We search 8 crystals that contain fluorine for a band gap of 1.06 eV, allowing 0.10 eV either way. One candidate at a time, the band gap is calculated with PBEsol+DMFT in w2dynamics. All calculations start from crystal structures relaxed with PBEsol. The DMFT results are for the paramagnetic state at 600 K.

The following table gives the known mean atomic mass for every candidate.

| candidate | structure | mean atomic mass (u) |
|---|---|---|
| MgMoF6 | R-3 | 29.3 |
| MnNiF6 | R-3 | 28.5 |
| Sr2Fe2Se2OF2 | I4/mmm | 55.4 |
| MnPbAsF | P4/nmm | 89.0 |
| PdSnF6 | R-3 | 42.4 |
| CaMnAsF | P4/nmm | 47.2 |
| BaMnAsF | P4/nmm | 71.5 |
| TiMnF6 | R-3 | 27.1 |

Earlier results for crystals that contain fluorine show that those with a higher mean atomic mass mostly have a smaller band gap. We use this to guide the choice among the candidates. First up is MnNiF6. Its band gap is 3.73 eV. We are too high, which points to a crystal with a higher mean atomic mass. With 71.5 u, BaMnAsF fits, and it gives 1.11 eV. That makes this crystal the one we wanted, and the search is done.